The question here is which of 11 films with (110) faces has a surface energy of 2.87 J/m², within 0.09 J/m². The surface energy is calculated with LDA in the unnamed plane-wave code, one candidate at a time. We begin from the mean nearest-neighbour distance of each candidate, known from earlier calculations and shown in the table below.

| candidate | crystal structure | film | mean nearest-neighbour distance (Å) |
|---|---|---|---|
| WB(110) | I4_1/amd | 6.6 Å | 1.991 |
| NiCu2(110) | fluorite | 9.4 Å | 2.287 |
| Li2SiO3(110) | Cmc2_1 | 4.6 Å | 1.655 |
| K3Sb(110) | Fm-3m | 17.4 Å | 3.434 |
| ThS(110) | rock salt | 8.0 Å | 2.771 |
| GaSb(110) | zinc blende | 12.8 Å | 2.609 |
| PbTe(110) | rock salt | 4.5 Å | 2.982 |
| In4Se3(110) | Pnnm | 9.3 Å | 2.698 |
| NiSiAs(110) | half-Heusler | 5.9 Å | 2.325 |
| Au(110) | fcc | 17.2 Å | 2.812 |
| Co2Ni2Pd(110) | I4mm | 5.3 Å | 2.389 |

Earlier results help here. Among films with (110) faces, those whose mean nearest-neighbour distance is larger mostly have a surface energy that is lower, and this guides the choice. We begin with ThS(110), which gives 1.61 J/m². The result is too low. Following the rule of thumb, we pick WB(110), which has a smaller mean nearest-neighbour distance of 1.991 Å, and obtain 2.83 J/m². This is the crystal we wanted, and the search ended after two runs.